# Crystals that contain cobalt: selection by volume per atom

Which of 10 crystals that contain cobalt has a volume per atom of 10.7 Å³, within 0.3 Å³? The volume per atom is calculated with PBE+U in VASP 6.6.1, one candidate at a time. Known values of the mean atomic mass for the candidates are as follows.

```
candidate     structure  mean atomic mass (u)
CoAgSbF6         P4_2nm                    45
Cs2LiCoF6         P-3m1                    45
Eu2InCo2         P4/mbm                   107
LiCoCuO2           Pnma                    32
ZnGaCoO4           Imma                    37
BaSr2Co3O6       P6_322                    49
BaCrCoF7           C2/c                    38
Cr3Co9O16          C222                    34
Mg3MnCo3O8         R-3m                    29
Mn5Be3Co4O16         C2                    28
```

Earlier results for crystals that contain cobalt show that those with a higher mean atomic mass mostly have a larger volume per atom. This guides the choice of candidates. The first candidate is BaCrCoF7, whose volume per atom comes out as 14.3 Å³. The value lies above the target. The next candidate has a lower mean atomic mass: Mn5Be3Co4O16, at 28 u, which gives 9.4 Å³. From a straight line through the last two points, a mean atomic mass of about 31 u is expected to meet the target. LiCoCuO2 comes closest at 32 u and gives 10.5 Å³. The calculation for LiCoCuO2 gives 10.5 Å³, which meets the target after three runs.